For NbAg (P4/mmm), the biaxial strain in the (001) plane is sought at which the density equals 10.24 g/cm³ to within 0.02 g/cm³. The calculations use PBEsol in VASP 6.6.1. Runs may be made at -3, -1.5, 0, +1.5 and +3 %. No other settings are possible.

At 0 %, the first calculation yields 9.94 g/cm³.

The value obtained is too low. Physically, stretching a crystal usually lowers its density. The search accordingly proceeds to -3 %, with a result of 10.23 g/cm³. This is within the tolerance, and the search ends here.